The target is a substitution energy of 3.7 eV, within 0.2 eV, among 12 germanium-doped crystals. Each candidate is calculated separately with MACE-MPA-0 in MACE 0.3.16. The table lists the distance to the site's neighbours of each candidate from earlier calculations.

\begin{tabular}{lrrr}
\hline
candidate & crystal structure & defect & mean distance to neighbours (Å) \\
\hline
MgAl & R-3m & Ge-doped, cell of 32 atoms & 3.032 \\
Al2CuS4 & – & Ge-doped, sheet, cell of 28 atoms & 2.507 \\
SiC & Imm2 & Ge-doped, cell of 30 atoms & 2.013 \\
In4As2PN & Cm & Ge-doped, cell of 32 atoms & 2.666 \\
AlBO3 & R-3c & Ge-doped, cell of 40 atoms & 1.767 \\
AlInCu2O4 & R-3m & Ge-doped, cell of 32 atoms & 2.019 \\
Al2GaP3 & Cm & Ge-doped, cell of 24 atoms & 2.400 \\
Zr3Sn & Pm-3n & Ge-doped, cell of 32 atoms & 3.074 \\
Zn2SiSnO6 & P2\_1/c & Ge-doped, cell of 40 atoms & 1.910 \\
In4CuAg3Te8 & P-4 & Ge-doped, cell of 32 atoms & 2.835 \\
TaNbWSi6 & P2 & Ge-doped, cell of 36 atoms & 2.838 \\
Ga3AlN4 & P3m1 & Ge-doped, cell of 32 atoms & 2.261 \\
\hline
\end{tabular}

Among germanium-doped crystals, a larger distance to the site's neighbours mostly goes with lower values of substitution energy, according to earlier results. The search uses this.

1. First comes Ge-doped MgAl, which gives −0.2 eV.
2. Too low. Moving to a smaller distance to the site's neighbours, the next candidate is Ge-doped AlInCu2O4 (2.019 Å), which yields 3.8 eV.

That meets the target of 3.7 eV, and the search stops after two runs.